**Search over biaxial strain in its plane for the wanted mean nearest-neighbour distance of VSnS4 (single layer)**

We want the biaxial strain in its plane at which the mean nearest-neighbour distance of VSnS4 (single layer) comes to 2.424 Å, give or take 0.001 Å, and we are finding it with PET-OMat-S in UPET. Only -0.75, 0, +0.75 and +1.5 % are open to us as settings for the runs.

The first run, at 0 %, gives 2.429 Å. Our current value is too high, and stretching a crystal usually moves its atoms apart. That tells us which side to search, so the next setting was -0.75 %, giving 2.425 Å. This meets the target of 2.424 Å within the tolerance, and the search is finished.